# Hf4WC5 (R-3m): volume per atom controlled by biaxial strain in the (0001) plane

Question: at which biaxial strain in the (0001) plane does the volume per atom of Hf4WC5 (R-3m) reach 12.103 Å³, within 0.020 Å³? Calculations with MACE-MPA-0 in MACE answer it. Only the settings -1, -0.5, 0, +0.5 and +1 % are available for runs.

At +0.5 % the first run gives 12.132 Å³.
-0.5 % is chosen next, because the value is too high and stretching a crystal usually gives it more volume. It gives 11.972 Å³.
With the target between the results at -0.5 % and +0.5 %, the next setting is 0 %, giving 12.052 Å³.
The target 12.103 Å³ lies between the results of the neighbouring settings 0 % and +0.5 %, yet both miss the tolerance. Closest: +0.5 %, giving 12.132 Å³. Linear interpolation puts the target at about +0.32 %.

The runs above, listed in the order in which they were carried out:

| strain (%) | volume per atom (Å³) |
|---|---|
| 0.5 | 12.132 |
| -0.5 | 11.972 |
| 0 | 12.052 |